The in-plane stress of Na2CoNiO4 (P-3m1) should come to 2.3 GPa, within 0.5 GPa. Calculations in VASP with PBEsol show at which biaxial strain in the (0001) plane this happens. Runs are possible only at -1.6, -0.8, +0.8 and +1.6 %.

A run at +1.6 % opens the search with 5.1 GPa. The value so far is too high. Since more stretching needs more tensile stress, the next run uses −0.8 %. It gives −2.7 GPa. A straight line through the last two results puts the target at roughly +0.74 %. At +0.8 %, the nearest setting available, the value is 2.6 GPa. This lies within the tolerance, so the search ends after three runs.